### Selecting from crystals of two elements by transverse speed of sound

Target: a transverse speed of sound of 2.130 km/s, within 0.100 km/s, among 11 crystals of two elements. Candidates are computed one by one using SevenNet-0 in SevenNet 0.13.0. Known values of the mean atomic mass for the candidates:

| candidate | structure | mean atomic mass (u) |
|---|---|---|
| TiMo | Cmmm | 71.91 |
| Ge3C5 | P-43m | 34.74 |
| Co3Rh | Cu3Au type | 69.93 |
| CoCu7 | P-6m2 | 62.97 |
| Al4Co | R-3m | 33.37 |
| NbZn3 | Cu3Au type | 72.26 |
| ZrO2 | P4_2/nmc | 41.07 |
| CoCu | C2 | 61.24 |
| WMo6 | R-3 | 108.51 |
| Tl2O3 | R-3c | 91.35 |
| SiO2 | C2/m | 20.03 |

Earlier results show that, for crystals of two elements, the transverse speed of sound is mostly lower when the mean atomic mass is higher. This guides which candidate comes next.

Starting with SiO2, the transverse speed of sound comes out as 5.779 km/s.

Above the target, hence Tl2O3 next, whose mean atomic mass of 91.35 u is higher. Result: 1.718 km/s.

Too low. Next is NbZn3, with the lower mean atomic mass of 72.26 u, giving 2.070 km/s.

That matches 2.130 km/s within tolerance, and this crystal is the one looked for, found after three runs.